# Finding a target c-axis thermal expansion coefficient at 300 K among crystals of space group R-3m

We calculate the c-axis thermal expansion coefficient at 300 K of 14 crystals of space group R-3m one by one with PBEsol in VASP until one lands within 1 ×10⁻⁶/K of 21 ×10⁻⁶/K. Earlier calculations supply the bulk modulus for every candidate. The table collects these values.

| candidate | bulk modulus (GPa) |
|---|---|
| ZnGeN2 | 215.5 |
| B | 218.4 |
| Ca2PBr | 38.2 |
| KLuS2 | 49.1 |
| RbLaO2 | 71.9 |
| CdHgO2 | 89.7 |
| CsBiS2 | 41.2 |
| NaSbN2 | 109.6 |
| Al4C3 | 165.5 |
| RbScSe2 | 43.2 |
| LuTlSe2 | 46.8 |
| Li3Ga2 | 41.5 |
| InAgO2 | 123.7 |
| CoPdO2 | 233.3 |

The choice draws on earlier results for crystals of space group R-3m: where the bulk modulus is higher, the c-axis thermal expansion coefficient at 300 K is mostly smaller. The first calculation, for InAgO2, returns a c-axis thermal expansion coefficient at 300 K of 4 ×10⁻⁶/K. To raise the value, we pick a crystal with a lower bulk modulus, Ca2PBr at 38.2 GPa. It gives 27 ×10⁻⁶/K. The straight line through the two latest results hits the target near a bulk modulus of 60.5 GPa. KLuS2, at 49.1 GPa, is the nearest remaining choice and returns 20 ×10⁻⁶/K. This crystal meets the target of 21 ×10⁻⁶/K, so the search ends after three runs.